To find the biaxial strain in its plane at which ZrHfSe2S2 (single layer) attains a minimum direct gap of 0.91 eV, within 0.02 eV, we performed a series of PBEsol calculations with CP2K. Since runs are possible only at 0, +1, +2 and +3 %, the answer is restricted to these values.

At 0 %, the initial run gives 0.57 eV.

The opening run used an extreme setting and fell short of the target. This left settings on only one side to test, so +1 % was tried next and yielded 0.69 eV.

Drawing a straight line through the last two points suggests that the target is reached at roughly +2.8 %. At the nearest available setting, +3 %, the calculation yields 0.92 eV.

The result is thus within the tolerance, and the search concluded after three runs in total.